Among 11 films that contain oxygen, a crystal with an ionisation energy of 8.118 eV, within 0.100 eV, was sought by calculating the ionisation energy of one candidate after another with PBE in GPAW. The mean nearest-neighbour distance of each candidate is known from earlier calculations and is listed in the following table.

```
candidate	crystal structure	film	mean nearest-neighbour distance (Å)
ZnO(11-20)	wurtzite	9.9 Å	1.95
GeO2(001)	–	9 Å, O at the surface	1.75
MgTi2O5(010)	Cmcm	9.8 Å	1.87
SiO2(110)	rutile	9.0 Å	1.75
SrO(001)	rock salt	10.4 Å	2.52
YTaO4(010)	C2/c	5.5 Å	1.92
Rh2O3(0001)	R-3c	9.4 Å	2.00
ScAl3O6(10-10)	P-3m1	10.9 Å	1.88
LaYO3(11-20)	P3m1	7.6 Å	2.22
Ti3S2O4(001)	–	7 Å, S at the surface	2.02
SrTiO3(100)	I4/mcm	8.3 Å	2.01
```

The choice was guided by earlier results for films that contain oxygen, in which a larger mean nearest-neighbour distance usually accompanied a lower ionisation energy.

1. For LaYO3(11-20), the first crystal calculated, the ionisation energy is 4.189 eV.
2. This is too low, so a crystal with a smaller mean nearest-neighbour distance is taken next: GeO2(001), with a mean nearest-neighbour distance of 1.75 Å. It gives 8.075 eV.

This crystal is therefore the one that was sought, and the search ended there.